The question was which of 14 crystals that contain zirconium has a maximum zone-centre phonon frequency without LO shift of 886 cm⁻¹, to within 20 cm⁻¹. I calculated the maximum zone-centre phonon frequency without LO shift for one candidate at a time with PBE in the unnamed code.

For each candidate, the mean nearest-neighbour distance is known from earlier work, and I've listed it below.

| candidate | structure | mean nearest-neighbour distance (Å) |
|---|---|---|
| ZrPdSn | half-Heusler | 2.767 |
| ZrHfZn2O6 | P4/mmm | 2.189 |
| Ca2ZrTiO6 | I4/m | 2.078 |
| LiLaZrTiO6 | P2/m | 2.097 |
| ZrTiSi2 | Pmmm | 2.714 |
| ZrNbC2 | P-6m2 | 2.309 |
| Zr2Pb2P3Cl3 | P-6m2 | 2.703 |
| ZrTa2N3 | I4/mmm | 2.204 |
| ZrHfN2 | P4/nmm | 2.265 |
| Mg3ZrSn2O9 | P-3m1 | 2.069 |
| Zr3HfO8 | C222 | 2.079 |
| ZrWO5 | I4mm | 1.879 |
| CaZr2SnO6 | P4/mmm | 2.238 |
| ZrSi3O8 | P2/m | 1.835 |

I chose candidates with one trend in mind: in earlier results for crystals that contain zirconium, those with a larger mean nearest-neighbour distance tend to have a lower maximum zone-centre phonon frequency without LO shift.

1. The first candidate was ZrWO5, with a maximum zone-centre phonon frequency without LO shift of 991 cm⁻¹.
2. With the result too high, I turned to Mg3ZrSn2O9, which has a larger mean nearest-neighbour distance (2.069 Å), and obtained 889 cm⁻¹.

This crystal fits the target, so no further candidates needed checking.